Our aim is to find the biaxial strain in the (100) plane at which GaBi2SbTe6 (Cm) has a volume per atom of 32.88 Å³, within 0.02 Å³. To this end we carry out a series of rev-vdW-DF2 calculations in VASP 6.6.1. We should keep in mind that runs are possible only at 0, +0.5, +1 and +1.5 %.

Starting at 0 %, we obtain 32.55 Å³. So far the result is too low. Physics tells us that stretching a crystal usually gives it more volume, and following that hint we move to +0.5 %, where the value comes out at 32.68 Å³. By a linear estimate from the last two runs, the target should lie at about +1.27 %. The run at +1.5 %, the nearest setting available, gives 32.92 Å³. The results at +0.5 % and +1.5 % bracket the target. We therefore run at +1 %, between the two, and obtain 32.80 Å³. Between the neighbouring settings +1 % and +1.5 % the result passes through the target of 32.88 Å³, but neither of them lands within the tolerance. The best we can offer is +1.5 %, at 32.92 Å³. A straight line through the two results suggests that the target corresponds to roughly +1.33 %.